I wanted one of 14 crystals of space group I4mm with a minimum direct gap of 0.808 eV, within 0.100 eV. The candidates were calculated one by one with r2SCAN in the unnamed plane-wave code. The table below lists the mean nearest-neighbour distance of each candidate, as known from earlier calculations.

| candidate | mean nearest-neighbour distance (Å) |
|---|---|
| Cs2TiI5Br | 3.000 |
| YScInN3 | 2.268 |
| Ca4BiPO | 2.594 |
| BaSrCa2Sb2O | 2.807 |
| ZrTiGe2O6 | 1.945 |
| WSnO5 | 1.852 |
| BaSr3Nb2Al2O12 | 2.094 |
| Rb2SiI5Br | 2.909 |
| BaNb2Al2Pb3O12 | 2.094 |
| Ca4BiAsO | 2.628 |
| BaHf2PbO6 | 2.187 |
| BaMg3Nb2Al2O12 | 1.928 |
| Cs2SiI5Br | 2.936 |
| Ca4BiSbO | 2.712 |

Looking at earlier results for crystals of space group I4mm, those with a larger mean nearest-neighbour distance tend to have a smaller minimum direct gap. I used that to pick candidates.

1. BaMg3Nb2Al2O12 comes first, at 1.336 eV.
2. Too high. Moving to a larger mean nearest-neighbour distance, the next candidate is BaSr3Nb2Al2O12 (2.094 Å), which gives 0.824 eV.

This crystal fits 0.808 eV, which means the search is over after two runs.